Search among crystals that contain gallium for a given density

Among 10 crystals that contain gallium, which one reaches a density of 5.55 g/cm³ within 0.10 g/cm³? r2SCAN calculations in VASP 6.6.1 test one candidate at a time.

The mean atomic mass of each candidate is already known:

```
candidate      structure  mean atomic mass (u)
Ga4InP5            I-4m2                 54.86
ScAl2GaP4             Pm                 36.57
Ce2GaSb4As          I4mm                113.99
AlGa5Sb6            P3m1                 92.18
AlGa2In3As2P4         Cm                 65.39
YAl4Ga3N8             Cm                 32.38
Ba2GaInO4F2       I4/mmm                 56.12
V4GaTe8            F-43m                 99.56
Nb6GaGe             Pm-3                 87.47
Sr2GaSbO6          Fm-3m                 46.27
```

Earlier results for crystals that contain gallium show that those with a higher mean atomic mass mostly have a higher density. This guides the choice among the candidates.

The calculation for ScAl2GaP4 comes first and yields 2.79 g/cm³.

This is too low, so the next candidate has a higher mean atomic mass: Nb6GaGe, at 87.47 u. It gives 8.50 g/cm³.

A straight line through the two latest results gives about 61.17 u for the mean atomic mass. The nearest candidate left, AlGa2In3As2P4 at 65.39 u, gives 4.58 g/cm³.

After three runs, no crystal has been found. The results and the guiding rule place the mean atomic mass of the wanted crystal between 65.39 u and 87.47 u. None of the remaining candidates has a mean atomic mass in this interval. The nearest value, 4.58 g/cm³, belongs to AlGa2In3As2P4.